Problem: find the biaxial strain in the (010) plane for which the density of GeSnSe2 (Pmn2_1) is 5.60 g/cm³, within 0.01 g/cm³. Method: calculations with rev-vdW-DF2, carried out in VASP. Calculations can only be carried out at the following settings: 0, +1.2, +2.4 and +3.6 %.

The search begins with a run at 0 %, which gives 5.70 g/cm³.

It is known that stretching a crystal usually lowers its density. Since the value so far is too high, this points the search toward +1.2 %, and that setting gives 5.60 g/cm³. This meets the target of 5.60 g/cm³ within the tolerance, and the search ends.